Problem: at which strain along [0001] under uniaxial stress does the transverse strain of Zn3AlGaO6 (R3m) reach 0.426 %, within 0.080 %? We answer this with calculations using SevenNet-0 in SevenNet 0.13.0. The allowed settings are -3, -1.5, +1.5 and +3 %, and no others.

Start with a run at +1.5 %. This gives -0.401 %. We have a value that is too low. It is known that a crystal that is stretched in one direction usually shrinks across it. That points the search toward -3 %. With -3 % we obtain 0.915 %.

From the last two points, a straight line predicts the target at roughly -1.3 %. We choose -1.5 %, which is closest. The result is 0.440 %. The result agrees with the target 0.426 % within the tolerance. We stop after three runs.